Tuning the strain normal to the plane of FeSi (P2_13) by biaxial strain in the (111) plane

Task: find the biaxial strain in the (111) plane at which FeSi (P2_13) has a strain normal to the plane of 0.287 % (tolerance 0.060 %). Calculations are run with PBE in GPAW 26.7.0. Calculations can be carried out at -1, -0.5, +0.5 and +1 % and at no other settings.

At +0.5 %, -0.274 % is obtained. Result so far: too low. It is known that a crystal that is stretched in a plane usually gets thinner across it. Accordingly, -0.5 % was run next and gave 0.282 %. The result lies within the tolerance of the target, so the search was ended after two runs.